For BaI2 (Pnma), the biaxial strain in the (001) plane was sought at which the mean nearest-neighbour distance equalled 3.4938 Å to within 0.0030 Å. The runs used MACE-MPA-0 in MACE. The workflow allowed runs at 0, +1.5, +3 and +4.5 % and at no other settings.

The first run, at +3 %, gave 3.5037 Å. As the value exceeded the target and one run could not show the direction, a second run was made at +1.5 %. It returned 3.5216 Å.

A linear estimate from the last two runs put the target at about +3.8 %, so the next run was made at the nearest available setting, +4.5 %. It gave 3.4882 Å. The search ended without a setting that met the tolerance. The target of 3.4938 Å lay between the results for the neighbouring settings +3 % and +4.5 %, but neither was close enough. The closer of the two was +4.5 %, with 3.4882 Å. A straight line between the two results reached the target at about +4.0 %.

The runs are tabulated below in the order in which they were performed.

| strain (%) | mean nearest-neighbour distance (Å) |
|---|---|
| 3 | 3.5037 |
| 1.5 | 3.5216 |
| 4.5 | 3.4882 |